Which of these 10 crystals of space group I4/mmm has a longitudinal speed of sound of 3.6 km/s, to within 0.1 km/s? We find out by calculating candidates one after another with MACE-MPA-0 in MACE.

For each candidate, the volume per atom from earlier calculations is listed below.

```
candidate   volume per atom (Å³)
AgTeSe2                     24.0
Ba3Ru2O7                    14.9
Zr2HfN3                     12.1
Ta2NbCo12W                  12.1
Hf2CrCN2                    10.8
Ag4Hg4Pd                    19.7
Hf3Nb2O10                   10.8
Zn2AlCu5                    12.7
Na2PtH4                     13.5
K5Sr2As3                    35.9
```

Earlier results for crystals of space group I4/mmm show that a larger volume per atom mostly goes with a lower longitudinal speed of sound. We use that to guide the choice.

Our first run is on Hf3Nb2O10, which gives 6.6 km/s. The result is above target, so a larger volume per atom is called for. AgTeSe2 has 24.0 Å³ and comes out at 3.6 km/s. So this is the one, and the search ends here.